### Matching a set minimum direct gap within crystals that contain strontium

The search covers 10 crystals that contain strontium and seeks a minimum direct gap of 3.93 eV, within 0.10 eV, using LDA in ABINIT for one candidate after another. A separate method, PBEsol, supplies the relaxed crystal structures used here. The following table lists the mean atomic mass of each candidate, which is already known.

| candidate | structure | mean atomic mass (u) |
|---|---|---|
| SrHfO3 | cubic perovskite | 62.8 |
| Sr2AlSbO6 | Fm-3m | 42.0 |
| Sr2TiPbO6 | P4mm | 52.6 |
| SrHfO3 | P4mm | 62.8 |
| BaSrHf2O6 | Fm-3m | 67.8 |
| SrTiO3 | cubic perovskite | 36.7 |
| SrMg2N2 | P-3m1 | 32.8 |
| Sr2HfTiO6 | Pmm2 | 49.8 |
| SrCaSn2O6 | Fm-3m | 46.1 |
| SrZrO3 | cubic perovskite | 45.4 |

Earlier results for crystals that contain strontium show that those with a higher mean atomic mass mostly have a larger minimum direct gap. This guides the choice of candidates.

Starting with Sr2HfTiO6, the search obtains 2.79 eV.

The result falls short of the target. The search moves to a higher mean atomic mass and takes SrHfO3 (cubic perovskite) (62.8 u), which gives 3.94 eV.

The search ends here, after two runs, with this crystal as the answer.